### Crystals of four elements: screening by effective electron mass

Which of these 13 crystals of four elements reaches an effective electron mass of 0.64 mₑ within 0.06 mₑ? Running them in turn with LDA in Quantum ESPRESSO.

The table lists the band gap for each candidate. These values come from earlier calculations.

<table>
<tr><th>candidate</th><th>structure</th><th>band gap (eV)</th></tr>
<tr><td>Ga2Cd3SiO8</td><td>Cm</td><td>0.747</td></tr>
<tr><td>Al2Cd3SiO8</td><td>Cm</td><td>1.064</td></tr>
<tr><td>La2MgGeO6</td><td>R-3</td><td>4.424</td></tr>
<tr><td>CaHfO2F2</td><td>R3m</td><td>5.491</td></tr>
<tr><td>Hf3GeSn4N8</td><td>Pm</td><td>1.291</td></tr>
<tr><td>La2Zr3Ag2O10</td><td>I4/mmm</td><td>1.494</td></tr>
<tr><td>K2Mg2SbP</td><td>Imma</td><td>1.543</td></tr>
<tr><td>YScIn2N4</td><td>P2/m</td><td>1.820</td></tr>
<tr><td>Li2SiGeO5</td><td>Cc</td><td>4.254</td></tr>
<tr><td>Y2Sc4InN7</td><td>Cm</td><td>0.428</td></tr>
<tr><td>AlIn4As2P3</td><td>R3m</td><td>0.359</td></tr>
<tr><td>SrCaHf2O6</td><td>Imm2</td><td>4.152</td></tr>
<tr><td>ScAl2InN4</td><td>P3m1</td><td>1.708</td></tr>
</table>

We pick using a trend seen before in crystals of four elements. Those with a larger band gap mostly have a larger effective electron mass. The trend is not assumed beyond crystals of four elements.

1. First candidate: Ga2Cd3SiO8. Effective electron mass: 0.20 mₑ.
2. Under target, so larger band gap next. Candidate La2Zr3Ag2O10, band gap 1.494 eV. Result: 0.62 mₑ.

So this crystal meets the target of 0.64 mₑ. Search finished after two runs.